At which biaxial strain in the (001) plane does the minimum direct gap of SiGe3O8 (Immm) come to 2.62 eV, within 0.06 eV? PBEsol calculations in VASP 6.6.1 were used to find out. Runs were possible only at -3, -1.5, 0 and +1.5 %.

The search started at 0 %, which gave 2.26 eV. The result fell short of the target, and a single run did not show which way to go. A second run at +1.5 % gave 1.87 eV. A straight line through the last two runs reached the target at about -1.4 %. The nearest available setting was -1.5 %, which gave 2.65 eV. The tolerance was met, and the search ended here.